The mean nearest-neighbour distance of Al2GaPN2 (P2_1) and the strain along [100] under uniaxial stress that delivers it

The question is simple: for which strain along [100] under uniaxial stress does the mean nearest-neighbour distance of Al2GaPN2 (P2_1) come to 2.000 Å, within a margin of 0.001 Å? Calculations with PET-OMAD-S in UPET 0.3.1 supply the answer. The choice is limited, as the calculations can be carried out only at 0, +1, +2 and +3 %.

The first run, at 0 %, gives 1.986 Å. Because stretching a crystal usually moves its atoms apart, a value that is too low points towards +1 %. Running that setting yields 1.990 Å.

If the last two results are joined by a straight line, the target lies at about +3.5 %. The nearest setting available, +3 %, gives 2.000 Å. The result is within the tolerance, so the search finishes after three runs.